## Finding the biaxial strain in the (001) plane at which TaNb4N5 (Amm2) reaches a target density

Which biaxial strain in the (001) plane gives TaNb4N5 (Amm2) a density of 9.73 g/cm³, within 0.02 g/cm³? Runs with PET-MAD-S 1.6 in UPET are carried out until this is settled. Only the settings -1.6, -0.8, 0, +0.8 and +1.6 % can be used in the calculations.

Starting at 0 %, the value comes out as 9.48 g/cm³.

Because the current value is too low and stretching a crystal usually lowers its density, the setting is moved accordingly. The run at -1.6 % gives 9.72 g/cm³. This result lies within the tolerance of the target, and the search ends here.